## Finding a wanted Debye temperature among crystals that contain caesium

Which of 8 crystals that contain caesium has a Debye temperature of 208.81 K, to within 5.00 K? We calculate the Debye temperature one candidate at a time with SevenNet-0 in SevenNet. Each candidate's mean atomic mass is available in advance, as listed below.

```
candidate                   mean atomic mass (u)
Cs2AgAuO2 (C2/m)                           100.4
CsCdI3 (cubic perovskite)                  125.2
CsCdBr3 (cubic perovskite)                  97.0
CsCdF3 (cubic perovskite)                   60.5
CsCdCl3 (cubic perovskite)                  70.3
CsNiF3 (cubic perovskite)                   49.7
Cs2Sn2BrCl5 (I4/mmm)                        76.0
CsTlPb2F6 (R3)                              86.6
```

Earlier work on crystals that contain caesium shows that their Debye temperatures mostly fall as their mean atomic masses grow, so the mean atomic mass of a candidate is a fair guide to its Debye temperature. Our first choice is Cs2Sn2BrCl5, with a result of 140.84 K. Too low, so we pick a lower mean atomic mass. For CsNiF3, with 49.7 u, we get 329.45 K. A straight line through the last two results puts the target at a mean atomic mass of about 66.5 u. Of the crystals left, CsCdCl3 comes nearest, at 70.3 u, and gives 190.02 K. Linear estimation from the last two results points to a mean atomic mass of about 67.5 u. Next is CsCdF3, closest at 60.5 u, giving 262.36 K. To sum up the search: to reach 208.81 K, the wanted crystal would need a mean atomic mass somewhere between 60.5 u and 70.3 u. This follows from the rule we used and from the results we already have. Among the candidates not yet tried, none has a mean atomic mass in that range, so we end the search here. The best we reached was 190.02 K, for CsCdCl3.